Among 9 crystals that contain silicon, we look for one with a mean nearest-neighbour distance of 2.21 Å ± 0.02 Å. Candidates are calculated one by one with PBEsol in the unnamed plane-wave code.

The table lists the known mean atomic mass of every candidate.

| candidate | structure | mean atomic mass (u) |
|---|---|---|
| ZrHfSi3GeN8 | Pm | 38.48 |
| Co3PtSi3Ge | R3 | 66.10 |
| ZnSiAs2 | I-42d | 60.83 |
| NiPt3Si4Ge4 | P4/mmm | 87.23 |
| Pt2SiGe | P4/mmm | 122.72 |
| CoNiSiGe | P2_1 | 54.59 |
| LaCuSi | P6_3/mmc | 76.85 |
| Si5Ge4C | Imm2 | 44.30 |
| Cu7Si | Fm-3m | 59.11 |

The choice follows a trend from earlier results for crystals that contain silicon: where the mean atomic mass is higher, the mean nearest-neighbour distance is mostly larger as well.

1. The first calculation, for ZrHfSi3GeN8, gives a mean nearest-neighbour distance of 1.81 Å.
2. The result lies below the target. A crystal with a higher mean atomic mass comes next, LaCuSi (76.85 u), and gives 2.66 Å.
3. A linear estimate from the last two results places the target near a mean atomic mass of 56.54 u. The closest candidate left is CoNiSiGe, at 54.59 u, which yields 2.35 Å.
4. A straight line through the two latest results reaches the target at a mean atomic mass near 44.54 u. Si5Ge4C has the closest mean atomic mass of the remaining crystals, 44.30 u, and yields 2.20 Å.

With this result, the crystal fits the target of 2.21 Å, and no further candidates are needed. The search took four runs.